Calculations with SevenNet-l3i5, performed in SevenNet 0.13.0, are used to determine the biaxial strain in the (001) plane at which ZrTaNb2N4 (Pmm2) attains a density of 9.421 g/cm³, to within 0.020 g/cm³. The set of settings at which calculations were possible is limited to -1.2, 0, +1.2 and +2.4 %.

The search begins at +2.4 %, where the value obtained is 9.287 g/cm³. The value obtained so far is too low. Since stretching a crystal usually lowers its density, the next run uses 0 %, which gives 9.557 g/cm³. A straight line through the preceding two runs meets the target at approximately +1.2 %. Since +1.2 % is the nearest setting available, the calculation is made there, giving 9.423 g/cm³. With this result inside the tolerance, the search is complete after three runs.